## Searching among crystals that contain yttrium for a set value of Young's modulus

This search covers 10 crystals that contain yttrium. The target is a Young's modulus of 139.36 GPa, within 4.00 GPa. r2SCAN+rVV10 calculations in the unnamed code are run for one candidate at a time. Earlier calculations provide one volume per atom per candidate. The table lists these values.

```
candidate                 volume per atom (Å³)
YGaInN3 (P3m1)                           12.11
YGa2N3 (P-3m1)                           11.04
YAlInN3 (P3m1)                           11.77
YAlO3 (cubic perovskite)                  9.91
YSc2AlO6 (R3)                            11.42
Y2NiPtSb2 (P-4m2)                        22.28
Y2Si2O7 (C2/m)                           12.94
Y4NiPt3Sb4 (P-43m)                       22.91
Y2Si2O7 (P2_1/m)                         12.72
YPtSb (half-Heusler)                     23.52
```

For crystals that contain yttrium, earlier results link the volume per atom and the Young's modulus. Where the volume per atom is larger, the Young's modulus is mostly lower. This guides the selection.

1. First, YGaInN3 is calculated. The result is 194.74 GPa.
2. The result exceeds the target. So we choose Y2Si2O7 (C2/m), whose volume per atom is larger at 12.94 Å³. Its result is 162.09 GPa.
3. The value is above the target. The next candidate needs a larger volume per atom. Y2NiPtSb2 has 22.28 Å³ and gives 146.25 GPa.
4. The target is lower than this result. A candidate with a larger volume per atom is therefore chosen. Y4NiPt3Sb4, at 22.91 Å³, gives 143.12 GPa.

Y4NiPt3Sb4 gives 143.12 GPa, which meets the target. Four runs were made in all.